Using PBEsol in GPAW, the electron affinity is calculated for candidates from a set of 11 films with (001) faces, one after another, until one reaches 2.9 eV within 0.1 eV.

From earlier calculations, the band gap is known for every candidate. The values are shown below.

```
candidate       crystal structure                     film  band gap (eV)
AgAsO2(001)                    C2                    6.3 Å            2.2
CaMoO4(001)                I4_1/a                    5.7 Å            3.7
MgS(001)                rock salt                    5.2 Å            3.3
Na3Li2Cl5(001)                  –  14 Å, Li at the surface            4.9
CaMgS2(001)                     –  10 Å, Ca at the surface            2.5
Hf3Si2O10(001)                  –   8 Å, Si at the surface            3.4
TiMoN2O2(001)                C2/m                   18.9 Å            1.3
BaCl2(001)                   Pnma                    4.7 Å            5.7
YWN3(001)                    C2/c                    8.7 Å            1.6
SrH2(001)                    Pnma                    7.2 Å            2.9
AgCl(001)               rock salt                   10.9 Å            0.9
```

For films with (001) faces, earlier results show a general trend: where the band gap is larger, the electron affinity is mostly smaller. This trend guides the choice.

The calculation for CaMgS2(001), the first candidate, gives 2.1 eV. Since the result is below the target, a crystal with a smaller band gap is chosen next. This is YWN3(001), whose band gap is 1.6 eV, and its result is 4.0 eV. A straight line fitted to the previous two results reaches the target at a band gap of about 2.1 eV. Of those not yet calculated, AgAsO2(001) (2.2 eV) comes nearest and yields 2.9 eV. That result is within the tolerance, so this is the crystal that was sought.